NiCuO2 (Pmmm): setting the uniaxial stress by strain along [010] under uniaxial stress

The task is to find the strain along [010] under uniaxial stress at which the uniaxial stress of NiCuO2 (Pmmm) reaches -1.151 GPa, within 0.200 GPa. We answer this with r2SCAN calculations in the unnamed code. You can pick from -1, -0.5, +0.5 and +1 %, and no other settings are possible for the runs.

Our starting point is +0.5 %, with a result of 1.002 GPa.

We know that more stretching needs more tensile stress. With the current value too high, that points towards -0.5 %, and the run there gives -1.016 GPa.

This value is close enough to the target, and we stop after two runs.